This search runs through 8 crystals that contain phosphorus, one PBEsol calculation in SIESTA 5.4.2 at a time, until a band gap of 1.113 eV, within 0.040 eV, turns up. The atomic positions and cell shapes are relaxed beforehand with PBE. We already know the mean atomic mass for all candidates. Here are the values.

```
candidate   structure  mean atomic mass (u)
Ga2B3P2N3          Cm                  27.6
GaPO4          P3_121                  27.4
LuSbPNF2           Pm                  63.3
AlIn5As3P3         Cm                  76.6
Al6Sb2As3P       P3m1                  55.1
MnNiP           P-62m                  48.2
NbMnP            Pnma                  59.6
Li4Zn4AsP3      P-43m                  38.1
```

In earlier results for crystals that contain phosphorus, candidates whose mean atomic mass is higher mostly have a band gap that is smaller. This guides which one the search tries. The first candidate is MnNiP, and its band gap comes out at 0.000 eV. That is too low, so we pick a crystal with a lower mean atomic mass: Ga2B3P2N3, with 27.6 u. It gives 1.018 eV. Since the value lies below the target, we choose GaPO4 for its lower mean atomic mass, 27.4 u. Its result is 4.270 eV. After three runs, the search ends without a match. The results so far and the rule that guides the search put the mean atomic mass of the wanted crystal between 27.4 u and 27.6 u, yet none of the untried candidates falls in that range. The closest result belongs to Ga2B3P2N3, at 1.018 eV.